Calculations at the PBEsol level in VASP are used here to find, one by one, which of 11 crystals of space group Pm-3m has an elastic constant C44 of 48.7 GPa, within 6.0 GPa. Earlier calculations already provide mean nearest-neighbour distance for all candidates, summarised in this table.

| candidate | mean nearest-neighbour distance (Å) |
|---|---|
| Ti3InC | 2.274 |
| Ca3AsN | 2.550 |
| Fe3NiN | 2.010 |
| ZnSn3S4 | 2.795 |
| HfIn3N4 | 2.328 |
| K3TeF | 2.827 |
| Rb3AuO | 2.966 |
| Sc3ZrN4 | 2.245 |
| Fe3PdN | 2.057 |
| K3IO | 2.852 |
| V4C3N | 2.054 |

For crystals of space group Pm-3m, earlier results indicate that elastic constant C44 mostly falls where mean nearest-neighbour distance is larger. The search uses this to pick candidates. Starting with Ti3InC, the calculation gives 88.0 GPa. Since the result is above the target, HfIn3N4 is chosen next for its larger mean nearest-neighbour distance of 2.328 Å. Its result is 57.4 GPa. Since the result is too high, Ca3AsN is chosen next for its larger mean nearest-neighbour distance of 2.550 Å, and it gives 50.1 GPa. This crystal is the one that was looked for, and the search ends here.